**Finding the share of F replaced by H that gives K3TeF (Pm-3m) the wanted lattice parameter c**

Task: find the share of F replaced by H at which the lattice parameter c of K3TeF (Pm-3m) reaches 9.087 Å, within 0.008 Å. We answer this with PBEsol calculations in GPAW 26.7.0. Only the settings 0, 33.3, 66.7 and 100 % can be used for the runs.

At 0 %, the first run gives 9.029 Å.
The first setting was at the edge of the range. Its result is too low. The remaining settings all lie on one side of it. Next comes 66.7 %, which gives 9.111 Å.
A straight line through the last two points crosses the target near 47 %. The closest setting we can run is 33.3 %. It gives 9.071 Å.
The target 9.087 Å lies between the results for 33.3 % and 66.7 %. These two settings are neighbours. Neither result is within the tolerance. The closest is 33.3 %, with 9.071 Å. A straight line between the two results reaches the target at about 47 %.